Target: a band gap of 0.31 eV (tolerance 0.01 eV) for PbS (rock salt), to be reached by adjusting the pressure. Method AM05, code SIESTA 5.4.2. Only the settings 0, 1, 2 and 3 GPa are available for runs.

The first run, at 1 GPa, gives 0.36 eV.

Since one run cannot show the direction, and the value is above the target, the next run is at 3 GPa. It yields 0.24 eV.

A straight line through the last two runs reaches the target at about 1.8 GPa. The nearest available setting is 2 GPa, which gives 0.30 eV.

This matches the target within tolerance. Three runs in total.